# Target minimum direct gap of BaCu2O2 (I4_1/amd) and the biaxial strain in the (110) plane that yields it

The aim is to find the biaxial strain in the (110) plane that brings the minimum direct gap of BaCu2O2 (I4_1/amd) to 1.760 eV, within 0.010 eV. We answer this with r2SCAN in VASP. The available settings are limited to -3, -1.5, 0, +1.5 and +3 %.

At 0 %, the first calculation yields 1.653 eV. This is too low, and a single run does not show which way to go, so we add a run at -3 %. It gives 1.355 eV. From a straight line through the two most recent runs, the target lies at roughly +1.1 %. At +1.5 %, the closest available setting, we find 1.762 eV. The search therefore ends after three runs, since the result falls within the tolerance.